# Search over biaxial strain in the (0001) plane for a chosen density of InCuSe2 (R-3m)

Which biaxial strain in the (0001) plane gives InCuSe2 (R-3m) a density of 6.733 g/cm³, within 0.020 g/cm³? Each run is a HISS calculation in the unnamed plane-wave code. The available settings are -1.5, 0, +1.5 and +3 %, and no runs can be made at other values.

Starting at 0 %, the result is 6.845 g/cm³. Current value: too high. It is known that stretching a crystal usually lowers its density. This points to +3 % as the next setting, and it gives 6.608 g/cm³. From a linear estimate, the target lies at about +1.4 %. Running the nearest setting, +1.5 %: 6.725 g/cm³. That is near enough to 6.733 g/cm³, so the search ends after three runs.